I want to find the pressure at which Al4C3 (R-3m) has a bulk modulus of 181.39 GPa, to within 4.00 GPa. The runs use PET-OMAD-S in UPET 0.3.1. Runs are possible only at the following settings: 0, 5, 10, 15 and 20 GPa.

First run: at 0 GPa, the value is 161.57 GPa. The starting point was the extreme setting, and the value it produced was too low. Because no setting lies further out, the remaining candidates are all on one side. Running 5 GPa gives 179.09 GPa. This lies within the tolerance of the target, so the search ends here.